Question: at which share of P replaced by As does the lattice parameter c of AlB2SbP2 (P3m1) reach 9.14 Å, within 0.01 Å? Calculations with HSE06 in the unnamed code are used to find out. We can set up runs at 0, 25, 50, 75 and 100 % and at no other setting.

Beginning with 25 %, the value comes out at 9.01 Å. Too low so far, and one run does not show which way to go. A second run at 0 % gives 8.95 Å. On a linear estimate the target lies at about 79 %. The closest setting that can be run is 75 %: 9.14 Å. Close enough to 9.14 Å. Stopped after three runs.